Calculations with RPBE in Quantum ESPRESSO 7.5 are used to find out at which biaxial strain in the (001) plane the volume per atom of BaAl4 (I4/mmm) equals 24.964 Å³, within 0.070 Å³. Only the following settings are available for runs: 0, +1.5, +3 and +4.5 %.

A first calculation at +1.5 % yields 24.503 Å³. Our current result is too low. We know that stretching a crystal usually gives it more volume, and this tells us to move to +4.5 %. There the value is 25.374 Å³. If the value changes linearly, the target lies at about +3.1 %. So we take +3 %, the nearest setting, and find 24.946 Å³. That is within the tolerance, and the search is complete.